At which biaxial strain in the (100) plane does the volume per atom of FeAsS (P2_1/c) reach 14.29 Å³, within 0.07 Å³? We answer this with PET-OMat-S calculations in UPET 0.3.1. Only a fixed set of settings can be used. These are -4.5, -3, -1.5 and 0 %.

We begin with -3 % and obtain 13.82 Å³. The last run gives a value that is too low. The next setting follows from the fact that stretching a crystal usually gives it more volume. It is 0 %, and it gives 14.48 Å³. A linear estimate puts the target at about -0.9 %. We choose the nearest setting, -1.5 %. The run gives 14.15 Å³. The search ends without a match. The settings -1.5 % and 0 % are next to each other, and 14.29 Å³ lies between their results. Both miss the tolerance. -1.5 % comes closest, at 14.15 Å³. Linear interpolation between the two gives about -0.9 %.